The question is what strain along [1-100] under uniaxial stress brings the minimum direct gap of BN (P6_3/mmc) to 4.00 eV, give or take 0.01 eV. It is settled by GFN1-xTB calculations in tblite 0.8.0. The choice is restricted to 0, +1.2, +2.4 and +3.6 %.

Starting at 0 %, the value comes out at 4.03 eV. The first run used the setting at one end of the range, and its value was too high. Only settings on one side remain, so +1.2 % is next. It gives 4.00 eV. This lies close enough to the target of 4.00 eV, and the search stops after two runs.